AlGaBiSb (P3m1): finding the right biaxial strain in the (0001) plane for a target in-plane stress

Here's the question. At what biaxial strain in the (0001) plane does the in-plane stress of AlGaBiSb (P3m1) reach -1.405 GPa, within 0.100 GPa? We answer it with PET-OMat-S calculations in UPET 0.3.1. Runs are possible at -1.5, -0.75, +0.75 and +1.5 %. That's the full list.

First run: +1.5 %. Result: 1.303 GPa. Our value is too high. Because more stretching needs more tensile stress, the next step is +0.75 %. It gives 0.676 GPa. Put a straight line through those two points. The target sits at roughly -1.74 %. We run -1.5 %, the nearest setting, and get -1.434 GPa. Close enough to -1.405 GPa. We can stop.